**Finding the pressure that gives GaAs (zinc blende) a chosen elastic constant C12**

The aim here is to find the pressure that gives GaAs (zinc blende) an elastic constant C12 of 60 GPa, within 2 GPa. All runs use PBEsol, in Quantum ESPRESSO 7.5. Values can be obtained at 0, 2, 4 and 8 GPa, but not in between.

A first run is made at 0 GPa. The result is 50 GPa. Too low a result at the end of the range leaves only one direction open. The first run gave such a result. The next run therefore uses 2 GPa. It yields 59 GPa. That is within the tolerance, so no further run is needed.